The question for this part of the work was which of 9 crystals that contain nitrogen reaches a band gap of 3.749 eV, within 0.200 eV. We answered it with PBE+D3(BJ) calculations in Quantum ESPRESSO, one candidate after another. Structural relaxation had already been carried out with PBEsol before these values were calculated. Below, each candidate appears with its mean atomic mass, which was available from the outset.

| candidate | structure | mean atomic mass (u) |
|---|---|---|
| Al2GaSb2N | P3m1 | 63.5 |
| MgGaInSnN4 | Pm | 47.9 |
| Al5GaN6 | P31m | 24.1 |
| Al2GaP2N | Imm2 | 33.3 |
| Al2InN3 | P6_3mc | 35.1 |
| Ge2SiN4 | P2_1/m | 32.8 |
| Ga3In2N5 | C2 | 50.9 |
| Mg3ZnSi4N8 | P1 | 22.7 |
| In5P3N2 | Imm2 | 69.5 |

Among crystals that contain nitrogen, a higher mean atomic mass has generally gone together with a smaller band gap in earlier results, so the search was steered accordingly. The search opened with MgGaInSnN4, which gave 0.603 eV. With the value below the target, we moved to Al5GaN6, whose mean atomic mass of 24.1 u is lower, and found 3.768 eV. This is the crystal that was sought, so the search ended here after two runs.